Adjustment of the thickness of a film with (11-20) faces to reach a chosen mean nearest-neighbour distance for GaHgSbTe (R3m)

Target: a mean nearest-neighbour distance of 2.6612 Å for GaHgSbTe (R3m), within 0.0010 Å. The setting varied is thickness of a film with (11-20) faces, and each run is carried out with r2SCAN in VASP. Runs are possible at 4.4, 6.6, 8.9 and 11.1 Å and at no other setting.

Starting at 11.1 Å gives a value of 2.6676 Å. The first run used a setting at the end of the available range, and its result was too high. Only settings on one side therefore remain, and the next to try is 6.6 Å, which gives 2.6612 Å. That is within the tolerance of the target value, and no further runs are needed.